Among 8 films that contain silicon, we look for one with a work function of 4.3 eV within 0.1 eV, calculating candidates one at a time with PBE in VASP. Earlier calculations give the following values of mean nearest-neighbour distance for the candidates.

| candidate | crystal structure | film | mean nearest-neighbour distance (Å) |
|---|---|---|---|
| ZrTiSi2(100) | Pmn2_1 | 3.7 Å | 2.5229 |
| CoNiSi2(010) | Pmc2_1 | 5.8 Å | 2.2316 |
| ScNiSi(010) | Pnma | 4.0 Å | 2.3843 |
| CoNiSi4(101) | P4/mmm | 9.3 Å | 2.3081 |
| NiPdSi(110) | half-Heusler | 7.8 Å | 2.3524 |
| ZrSi(001) | Cmcm | 13.2 Å | 2.5826 |
| TiTa2Si6(001) | C222 | 19.8 Å | 2.5769 |
| CoNi2Si6(100) | Immm | 5.7 Å | 2.3178 |

For films that contain silicon, earlier results indicate that the work function is mostly smaller where the mean nearest-neighbour distance is larger. This guides the choice.

First, ZrTiSi2(100) is calculated, giving 4.0 eV. Since the result is too low, we turn to a smaller mean nearest-neighbour distance and take ScNiSi(010) (2.3843 Å). It gives 3.8 eV. The result for ScNiSi(010) moved away from the target, against the rule of thumb, so the mean nearest-neighbour distance is not all that counts. The search continues. Since the result is too low, we turn to a smaller mean nearest-neighbour distance and take CoNiSi2(010) (2.2316 Å). It gives 4.3 eV. The search therefore ends here, with this crystal as the one sought.